## Adjustment of the biaxial strain in the (001) plane to reach a chosen band gap for SiO2 (C2)

This workflow searches for the biaxial strain in the (001) plane that brings the band gap of SiO2 (C2) to 5.696 eV (tolerance 0.010 eV). Each run is a PBE calculation in GPAW. Runs are possible at -2, -1, 0, +1 and +2 % and at no other setting.

We start at 0 %, which gives 5.670 eV. The result falls short of the target. To establish the direction, a further run is made at -2 %, returning 5.773 eV.

The target lies between the results at -2 % and 0 %, so the next run is at -1 %, between the two. It gives 5.729 eV. Neither -1 % nor 0 % gives a result within the tolerance, although the target of 5.696 eV lies between their values and no setting exists between them. The best available is 0 % with 5.670 eV. By straight-line interpolation, the target would be reached at about -0.4 %.